Finding the biaxial strain in the (001) plane that gives Si11Ge (Cm) a chosen mean nearest-neighbour distance

At which biaxial strain in the (001) plane does the mean nearest-neighbour distance of Si11Ge (Cm) reach 2.366 Å, within 0.001 Å? Calculations with PET-MAD-S 1.6 in UPET answer the question. Calculations are available only at 0, +1.2, +2.4 and +3.6 %.

At 0 %, the first calculation gives 2.358 Å. So far the value is too low. It is known that stretching a crystal usually moves its atoms apart, and this points to +2.4 % as the next setting. The calculation there gives 2.373 Å. A linear estimate from the two latest runs gives about +1.3 %. Running at +1.2 %, the closest available setting, yields 2.367 Å. Since the value is now within the tolerance, no further runs are needed. The search took three runs in all.